The aim is to find, among 10 crystals of four elements, one whose Debye temperature comes to 159.9 K, within 10.0 K. I ran PET-OMat-S in UPET 0.3.1 for one candidate at a time.

The table below gives the known mean atomic mass of every candidate.

```
candidate    structure  mean atomic mass (u)
CsSnBrCl2       P4/mmm                    80
Mn3CrCo4Ge4       C2/m                    62
ScAl2InN4         Ama2                    34
SnPb4TeSe4         R3m                   139
HfTiV2Si4           Pm                    55
MnCoSn2O6           R3                    45
TiAlCoPt          P4mm                    82
AlGa2In3P6        P31m                    58
MgCd5Te4Se2       P3m1                   105
Co3PdSi3Ge          Pm                    55
```

In my earlier results for crystals of four elements, those with a higher mean atomic mass mostly have a lower Debye temperature. I used this to guide the choice, but only within crystals of four elements.

1. I started with ScAl2InN4, whose Debye temperature came out as 586.8 K.
2. Too high. I picked MgCd5Te4Se2 next, with a higher mean atomic mass of 105 u, and obtained 166.2 K.

Since this result is within the tolerance, I stopped here. This is the crystal the search was for.